For Si (P6_3/mmc), the biaxial strain in the (10-10) plane is varied until the maximum zone-centre phonon frequency without LO shift comes to 495.63 cm⁻¹ within 0.70 cm⁻¹. Method: PBE, program: Quantum ESPRESSO. The available settings are limited to -1, -0.5, 0, +0.5 and +1 %.

A first run at 0 % gives 497.96 cm⁻¹. The value is above the target. A second run at +0.5 % is made to find the direction and gives 495.47 cm⁻¹. This meets the target of 495.63 cm⁻¹ within the tolerance. No further runs were made.